Biaxial strain in its plane needed to reach a target minimum direct gap in Sn2SeS (single layer)

The task is to find the biaxial strain in its plane at which Sn2SeS (single layer) has a minimum direct gap of 1.051 eV, to within 0.006 eV. The calculations use PBEsol in FLEUR MaX-R8.1. Calculations are available only at the following settings: 0, +0.75, +1.5 and +2.25 %.

The search starts at 0 %, and the value there is 0.971 eV.

Run one used an extreme setting and fell short of the target. With only one direction left to try, +1.5 % came next and gave 1.051 eV. This is within the tolerance, so the search ends here.